This section determines, by PBE calculations in VASP 6.6.1, the shear strain between [1-100] and [11-20] for which the band gap of Zn2TeS (P3m1) is 0.33 eV, within 0.01 eV. No settings other than 0, +1.12, +2.25 and +3.38 % are accessible to calculation.

The search begins at 0 %, where the result is 0.37 eV. At the limit of the range the value obtained was higher than required. The search therefore moves inward to +2.25 %, for which the calculation gives 0.30 eV. A straight line through the last two runs reaches the target at about +1.3 %. The nearest available setting, +1.12 %, gives 0.33 eV. As this is within the tolerance of the target value, no further runs were made. The search required three runs.